Finding the pressure that gives W3MoS8 (P-6m2) a chosen lattice parameter c

What pressure brings the lattice parameter c of W3MoS8 (P-6m2) to 23.5171 Å? We accept anything within 0.0600 Å and find it with PBE+D3(BJ) calculations in VASP. The settings we can run are 0, 1.5, 3 and 6 GPa, and those are the only ones available to us.

First we try 0 GPa. The result is 24.2289 Å. Here the physics tells us where to go: pressure usually shortens the lattice parameters. Our value is too high, so we step to 3 GPa and get 23.5026 Å. That is within the tolerance, and the search stops after two runs.